9 crystals that contain bismuth are candidates. Goal: band gap 2.142 eV within 0.090 eV. The band gap of each is computed in turn with optB88-vdW in VASP 6.6.1.

For each candidate, the volume per atom is already available from earlier calculations. Values are listed below.

```
candidate   structure  volume per atom (Å³)
SnBiSbTe4         R3m                  34.1
CuBiO2           P4mm                  14.6
Ba2AgAuBi2      P-3m1                  33.1
Si2Bi2O7        Fd-3m                  11.2
Bi2S3            R-3m                  26.5
Ca2ScBiO6         R-3                  13.5
Li3Bi           Fm-3m                  18.7
Ba2AgAuBi2      P-6m2                  33.2
Ge2Bi2O7        Fd-3m                  12.4
```

Among crystals that contain bismuth, a larger volume per atom mostly goes with a smaller band gap, according to earlier results. The search uses this.

1. Bi2S3 is calculated first: 0.624 eV.
2. That is too low. Next comes a crystal with a smaller volume per atom: Ca2ScBiO6, at 13.5 Å³. It gives 2.094 eV.

This crystal is the one sought. Search complete.